For VMoSeS3 (P3m1), the biaxial strain in the (0001) plane is varied until the maximum atomic spin moment lies within 0.007 μB of 0.531 μB. The maximum atomic spin moment at each setting is calculated with PBE+D3(BJ) in GPAW. Runs are available only at -3.6, -2.4, -1.2 and 0 %.

Run 1 at 0 %: 0.673 μB.

A run at one limit of the range gave a value that is too high. The search can only move inward from there. Next comes -1.2 %, with a result of 0.641 μB.

The change was in the right direction but too small. Going further, to -3.6 %, gives 0.532 μB.

This is within the tolerance, and the search ends.